**Identifying a crystal with a target band gap among films with (0001) faces**

The task was to identify which of 9 films with (0001) faces has a band gap of 2.411 eV within 0.060 eV. The band gap was computed successively for individual candidates with PBEsol in the unnamed plane-wave code. For each candidate, the mean nearest-neighbour distance is already available from earlier calculations and is given in the table below.

| candidate | crystal structure | film | mean nearest-neighbour distance (Å) |
|---|---|---|---|
| Cu3Sn(0001) | P6_3/mmc | 4.3 Å | 2.58 |
| Sn3N4(0001) | P6_3/m | 3.4 Å | 2.02 |
| HfNi3(0001) | R-3m | 6.3 Å | 2.55 |
| TiFeO3(0001) | R-3 | 9.2 Å | 1.89 |
| Si7Se2O12(0001) | – | 13 Å, Se at the surface | 1.66 |
| Si3As3N(0001) | P6_3/m | 7.7 Å | 2.04 |
| SnO2(0001) | P3_121 | 6.3 Å | 1.98 |
| GaInO3(0001) | R-3 | 4.7 Å | 1.99 |
| Ag(0001) | P6_3/mmc | 11.8 Å | 2.85 |

Among films with (0001) faces, a larger mean nearest-neighbour distance has mostly been found together with a smaller band gap in earlier results, and the selection of candidates was guided accordingly.

The first candidate, Si3As3N(0001), gives a band gap of 0.535 eV.

As the result falls short of the target, we turned to a crystal with a smaller mean nearest-neighbour distance, namely Si7Se2O12(0001) (1.66 Å), which yields 2.423 eV.

This crystal thus satisfies the target of 2.411 eV within the tolerance and is the one sought.